At which strain along [11-20] under uniaxial stress does the mean nearest-neighbour distance of GeSb2Te3Se (R3m) reach 2.975 Å? We allow a tolerance of 0.001 Å and find the answer with optB88-vdW calculations in CP2K. To answer this, we work with a short list of settings: -2.25, -1.5, -0.75 and 0 %. No other settings can be used for the runs.

Our first calculation is at 0 %, and the result is 2.982 Å. Let us use what we know from physics. The current value is too high, and stretching a crystal usually moves its atoms apart. That points us toward -1.5 %, and the calculation gives 2.967 Å. If we draw a straight line through the last two results, it meets the target at roughly -0.70 %. We take the closest available setting, -0.75 %, and get 2.975 Å. We have reached 2.975 Å within the tolerance, and the search ends here.

For reference, here are all the runs from this example, listed in the order they were made.

| strain (%) | mean nearest-neighbour distance (Å) |
|---|---|
| 0 | 2.982 |
| -1.5 | 2.967 |
| -0.75 | 2.975 |